Target: a phonon-limited resistivity at 300 K of 14.0 μΩ cm for MoSi2 (I4/mmm), within 0.2 μΩ cm, set by biaxial strain in the (001) plane. Runs use r2SCAN in the unnamed plane-wave code. Runs can be performed at -2.4, -1.2, 0 and +1.2 % and at no other setting.

A first run at -1.2 % yields 13.4 μΩ cm. The value is too low. With only one run, the direction is unknown, so +1.2 % is tried next and gives 15.5 μΩ cm. The last two runs, joined by a straight line, reach the target at about -0.5 %. The run at 0 %, the nearest setting, yields 14.4 μΩ cm. The search ends without a match. Settings -1.2 % and 0 % are neighbours whose results bracket 14.0 μΩ cm, yet both fall outside the tolerance. Closest is 0 %, at 14.4 μΩ cm, and a straight line between the two results meets the target near -0.5 %.

The following table collects each run described, in chronological order.

| strain (%) | resistivity from phonons at 300 K (μΩ cm) |
|---|---|
| -1.2 | 13.4 |
| 1.2 | 15.5 |
| 0 | 14.4 |